### Band gap among crystals that contain aluminium

The search looked for a band gap of 3.568 eV, within 0.100 eV, among 11 crystals that contain aluminium. Each candidate was calculated in turn in GPAW 26.7.0 at the RPBE+D3 level.

Values of formation energy from earlier calculations were available for all candidates and are given below.

| candidate | structure | formation energy (eV/atom) |
|---|---|---|
| AlGaPN | Pmc2_1 | -0.54 |
| AlP | R-3m | -0.37 |
| AlGaIn2O6 | R3 | -1.85 |
| Li2LaAl | Heusler | -0.28 |
| Al2GaInSe6 | P1 | -0.74 |
| Al2PN | P3m1 | -0.65 |
| Al2GaInO6 | R3 | -2.22 |
| AlInO3 | R32 | -2.11 |
| AlGaO3 | R3c | -2.32 |
| AlInSe3 | Cc | -0.73 |
| AlP | zinc blende | -0.65 |

For crystals that contain aluminium, earlier results indicated that the band gap was mostly smaller where the formation energy was higher. This rule guided the search.

1. Al2GaInO6 was calculated first. Its band gap was 2.949 eV.
2. To raise the value, AlGaO3 was calculated next, its formation energy being -2.32 eV/atom and thus lower. The result was 3.583 eV.

The search ended here, since this was the crystal that had been sought.